Which of 11 crystals of four elements has a transverse speed of sound of 1.52 km/s, within 0.09 km/s? Candidates are calculated one by one, using SevenNet-l3i5 in SevenNet. For each candidate, the mean nearest-neighbour distance from previous calculations is tabulated below.

```
candidate   structure  mean nearest-neighbour distance (Å)
Na3LiB4O8          P1                               1.5691
ZrCrAgSe4        P2/m                               2.6453
K2NbBiO6        Fm-3m                               2.2062
TlBiSeS        P4/mmm                               2.9758
HfTiSn2O8        C2/m                               2.0254
BaSrCuP2       Cmc2_1                               2.6526
ThLaPt4Si4       Cmmm                               2.6147
GaCuHg2S4        Ama2                               2.3858
CoNiRuSi6        I4mm                               2.3363
TiFe2BiO6          R3                               2.0102
YNbGe2O8          I-4                               1.8570
```

Earlier results for crystals of four elements show that those with a larger mean nearest-neighbour distance mostly have a lower transverse speed of sound. This guides the choice of candidates.

Starting with K2NbBiO6, the transverse speed of sound comes out at 3.86 km/s. The value exceeds the target. We therefore moved to TlBiSeS, whose mean nearest-neighbour distance is larger at 2.9758 Å, and obtained 1.39 km/s. Next comes ZrCrAgSe4, chosen for its smaller mean nearest-neighbour distance of 2.6453 Å because the last result was too low, and it yields 1.50 km/s. This crystal fits the target, and the search stops here.